Searching crystals that contain gallium for a target band gap

The task is to find, among 12 crystals that contain gallium, one with a band gap of 3.2 eV, to within 0.1 eV. Each candidate needs its own mBJ calculation in VASP 6.6.1. Before these calculations, another method, r2SCAN, relaxed the structures. The mean atomic mass is known for all candidates and appears in the following table.

```
candidate	mean atomic mass (u)
GaAlP2 (Cm)	39.7
Zn6Al3GaO12 (Cm)	33.4
GaO (I4/mmm)	42.9
Al4Ga2As3P3 (Pm)	47.1
Ga2O3 (C2/m)	37.5
GaInAs2 (P3m1)	83.6
Al3Ga3SbAs5 (Cm)	65.5
AlGa2In3Sb6 (P1)	103.5
GaIn5N6 (P31m)	60.7
Al2Ga4PN5 (C2)	36.2
Al3Ga2P5 (R3m)	37.5
Ga2InBN4 (P3m1)	40.1
```

Among crystals that contain gallium, those with a higher mean atomic mass mostly have a smaller band gap in earlier results, and this guides our choice.

1. The first candidate is Al3Ga3SbAs5, and its band gap comes out as 1.3 eV.
2. Too low, so you choose Zn6Al3GaO12, whose mean atomic mass is lower at 33.4 u. The calculation gives 3.1 eV.

The value is close enough to 3.2 eV, so this crystal is the answer.